We want to find the share of Br replaced by Cl at which CsPbBr3 (cubic perovskite) attains a formation energy of -1.569 eV/atom, to within 0.009 eV/atom. This is done with a series of calculations using PBE in GPAW. In answering it, we can draw only on calculations at 0, 33.3, 66.7 and 100 %, the settings at which runs are possible.

The search opens with a run at 33.3 %, and the result is -1.452 eV/atom. The result is too high, but a single run leaves the direction open. A second calculation at 100 % gives -1.568 eV/atom. With this result inside the tolerance, the search stops, having taken two runs in total.